### Searching crystals that contain cadmium for a target effective hole mass

One at a time, 9 crystals that contain cadmium are calculated with LDA in CP2K 2026.2 until one gives an effective hole mass of 0.177 mₑ within 0.010 mₑ. From earlier calculations, the minimum direct gap of every candidate is already known and is given in the following table.

| candidate | structure | minimum direct gap (eV) |
|---|---|---|
| Cd4Te2SeS | P-42m | 0.35 |
| Cd4Pb4SeS7 | Cm | 1.53 |
| Zn4CdSe5 | I-4m2 | 0.97 |
| Zn4CdS5 | I-4m2 | 1.69 |
| MgCdSnO3 | Pmm2 | 0.93 |
| CaCd2P2 | P-3m1 | 0.84 |
| ZnCd7S8 | P3m1 | 0.96 |
| MgCdTe2 | R3m | 1.26 |
| Zn4CdTe5 | I-4m2 | 1.21 |

The choice of candidates relies on a trend from earlier results for crystals that contain cadmium: a larger minimum direct gap mostly goes with a larger effective hole mass.

1. Starting with Cd4Pb4SeS7 yields 0.470 mₑ.
2. Since the value is too high, MgCdTe2 is tried next, having a smaller minimum direct gap of 1.26 eV. It yields 0.236 mₑ.
3. Following a straight line through the last two results points to a minimum direct gap of roughly 1.19 eV. The nearest candidate, Zn4CdTe5 with 1.21 eV, gives 0.182 mₑ.

The result matches the target of 0.177 mₑ, so this crystal is the one sought.